### Finding the share of Mg replaced by Cu that gives MgO (rock salt) a target volume per atom

We look for the share of Mg replaced by Cu that brings the volume per atom of MgO (rock salt) to 9.50 Å³, allowing a deviation of 0.02 Å³. Each run uses PBEsol in SIESTA. Calculations can only be carried out at the following settings: 0, 25, 50, 75 and 100 %.

The first run, at 100 %, gives 9.13 Å³. Next comes 75 %, which gives 9.20 Å³. It is chosen because the first run, made at the extreme setting, gave a value that was too low, so only settings on the opposite side are left to try. We are moving the right way but have not arrived yet, so we continue to 25 %. The result is 9.38 Å³. The direction was right, the step too short. A run at 0 %, further in the same direction, gives 9.49 Å³. No more runs are needed, since this result is within the tolerance of the target.

The runs described so far are summarised in the following table, in the order they were made.

```
share replaced (%)	volume per atom (Å³)
100	9.13
75	9.20
25	9.38
0	9.49
```